This entry searches 12 crystals of space group Cmmm for a volume per atom of 9.63 Å³. A deviation of 0.70 Å³ is accepted. Each candidate is calculated in turn with PBE in VASP. The table gives the known mean atomic mass for every candidate.

| candidate | mean atomic mass (u) |
|---|---|
| CaYB2 | 38 |
| SrHf2O5 | 66 |
| WCl | 110 |
| Be2Se | 32 |
| NaW | 103 |
| SrAlO4 | 30 |
| Be | 9 |
| LiAl4O | 22 |
| Hf3Br2 | 139 |
| ZnH2 | 22 |
| Ta5F2 | 135 |
| Be4Se3 | 39 |

Earlier results for crystals of space group Cmmm show a trend. Those with a higher mean atomic mass mostly have a larger volume per atom. This guides the choice of candidate.

1. Candidate one is WCl. The calculated value is 16.85 Å³.
2. The target is lower. Hence SrHf2O5 is tried, whose mean atomic mass is lower at 66 u. Its value is 13.92 Å³.
3. The value is too high. The search moves to a lower mean atomic mass. For Be2Se, with 32 u, the result is 13.59 Å³.
4. This is above the target. The next candidate should have a lower mean atomic mass. The choice is Be (9 u), which gives 9.80 Å³.

This crystal is the one that was looked for.